Matching a wanted change in volume per atom within point defects in crystals that contain gallium

I searched 11 point defects in crystals that contain gallium for a change in volume per atom of 2.06 %, allowing 0.09 % either way, calculating one candidate at a time with GFN1-xTB in tblite 0.8.0. Here are the candidates with their distance to the site's neighbours, as found in earlier calculations:

```
candidate    crystal structure                                                               defect  mean distance to neighbours (Å)
Ga2AsP                      Cm    Al-doped, +2% biaxial strain in the (010) plane, cell of 32 atoms                            2.398
Al5GaAs2P4                P3m1                                           Pb-doped, cell of 48 atoms                            2.722
GaP                      I-4m2  Se-doped, +2.4% biaxial strain in the (001) plane, cell of 32 atoms                            2.575
Ga3InAs4                  P3m1                                            P-doped, cell of 48 atoms                            2.450
Al2Ga2SbAs3               Pmm2                                           Te-doped, cell of 32 atoms                            2.678
GaIn2As2P                 P3m1                                           Pb-doped, cell of 24 atoms                            2.693
Al3Ga2SbAs4                R3m                                           Zn-doped, cell of 40 atoms                            2.552
AlGa2As3                    Cm                                           Zn-doped, cell of 24 atoms                            2.532
AlGa3O6                     Cm                                                             11.1% Sn                            2.203
AlGaIn4P6                 P3m1                                           Se-doped, cell of 36 atoms                            2.587
Al5GaAs6                  Pmm2                                            C-doped, cell of 24 atoms                            2.067
```

I chose candidates using a trend from earlier results for point defects in crystals that contain gallium. Within this group, a larger distance to the site's neighbours is mostly accompanied by a larger change in volume per atom.

The first candidate was P-doped Ga3InAs4. Its change in volume per atom came out as -0.24 %.

The value lies below the target, so I went on to Pb-doped GaIn2As2P, whose distance to the site's neighbours is larger (2.693 Å). It gave 2.03 %.

The value is close enough to 2.06 %, so this crystal is the one I wanted, found after two runs.